### Searching among crystals of three elements for a given net spin moment per atom

Here we search 10 crystals of three elements for a net spin moment per atom of 0.268 μB, allowing 0.030 μB either way. Every calculation is an r2SCAN run in the unnamed code, made for one candidate before moving on. All geometries were taken from earlier relaxations with PBEsol. For each candidate the density of states near the Fermi level has been calculated before, and the values are listed in the table.

| candidate | structure | DOS within 0.2 eV of the Fermi level (states/eV per atom) |
|---|---|---|
| CoNi2Cu2 | R3m | 0.797 |
| FeMoSi2 | P2_1 | 0.550 |
| MnCoIr | Imma | 0.812 |
| Sr3Fe2O5 | Immm | 0.248 |
| CoCu2Ru | P3m1 | 0.653 |
| Co2Ni2Pt | R3m | 0.881 |
| Sr2CrO4 | I4/mmm | 0.373 |
| CoNi2Pt | Cmmm | 0.820 |
| Fe2MoB4 | Immm | 0.396 |
| CoNi6Pt | R-3m | 1.004 |

In earlier results for crystals of three elements, those with a higher density of states near the Fermi level have mostly had a larger net spin moment per atom, so we choose candidates with this in mind.

Take Co2Ni2Pt first. Its calculated net spin moment per atom is 1.098 μB. The result is above the target. The next candidate should have a lower density of states near the Fermi level, and FeMoSi2, at 0.550 states/eV per atom, gives 0.450 μB. From a linear estimate, a density of states near the Fermi level of about 0.457 states/eV per atom should hit the target. Of the remaining crystals, Fe2MoB4 is closest at 0.396 states/eV per atom, and its result is 0.287 μB. With this result we have found the crystal sought, and the search ends.